B6PN5 (R3): finding the biaxial strain in the (0001) plane that gives the wanted mean nearest-neighbour distance

Using GFN1-xTB in tblite 0.8.0, I searched for the biaxial strain in the (0001) plane at which B6PN5 (R3) has a mean nearest-neighbour distance of 1.574 Å, to within 0.002 Å. The available runs cover -3.6, -2.4, -1.2 and 0 % and nothing in between.

The first run, at -1.2 %, gives 1.604 Å. With the value too high, I used what is known from physics: stretching a crystal usually moves its atoms apart. That pointed me to -2.4 %, and the run gave 1.589 Å. From a straight line through the last two runs I expect the target near -3.6 %, so I go to -3.6 %, the closest available. The result is 1.574 Å. This result meets the target within the tolerance, and three runs were enough.